The task is to find the thickness of a film with (110) faces at which Ca3BN3 (P4/mmm) has a band gap of 1.733 eV, within 0.008 eV, using HSE06@PBE in GPAW 26.7.0. The geometries used here had been relaxed with PBEsol. Calculations are available only at the following settings: 5, 7.5, 10 and 12.5 Å.

Starting at 12.5 Å, the value comes out as 1.678 eV. A value that is too low at an extreme setting leaves one direction open. The search moves to 7.5 Å, which gives 1.809 eV. The runs at 7.5 Å and 12.5 Å lie on either side of the target. At 10 Å, in between, the value is 1.727 eV. With this value inside the tolerance, the search is complete after three runs.

The runs described above are listed below in the order in which they were made.

| thickness (Å) | band gap (eV) |
|---|---|
| 12.5 | 1.678 |
| 7.5 | 1.809 |
| 10 | 1.727 |